Finding a target mean nearest-neighbour distance among crystals that contain titanium

Goal: a mean nearest-neighbour distance of 2.21 Å, to within 0.03 Å. The candidates are 10 crystals that contain titanium. rSCAN calculations in VASP are run for one at a time.

The mean atomic mass of each candidate is already known:

| candidate | mean atomic mass (u) |
|---|---|
| TiSn (P6_3/mmc) | 83.3 |
| Ti2SiN (R3m) | 34.5 |
| TiNF (half-Heusler) | 27.0 |
| SrTiO3 (P4/mbm) | 36.7 |
| CaTi2PbO6 (P4/mmm) | 43.9 |
| TiAl (P4/nmm) | 37.4 |
| Ti4CN (I-4m2) | 36.2 |
| TiO2 (I4_1/amd) | 26.6 |
| TiSiC2 (R3m) | 25.0 |
| TiO2 (fluorite) | 26.6 |

We can use a trend here. Earlier results for crystals that contain titanium show that the mean nearest-neighbour distance is mostly larger where the mean atomic mass is higher. This points to the next candidate. Candidate one is TiAl. Its calculated mean nearest-neighbour distance is 2.82 Å. Too high. We move to a lower mean atomic mass and pick TiSiC2 (25.0 u). The result is 1.93 Å. Linear estimate: mean atomic mass near 28.9 u. Of the remaining crystals, TiNF is closest (27.0 u). The calculation gives 2.12 Å. This falls short. A higher mean atomic mass should help, so Ti2SiN is tried. Its mean atomic mass is 34.5 u, its result 2.22 Å. It meets the tolerance. This crystal is the answer, found after four runs.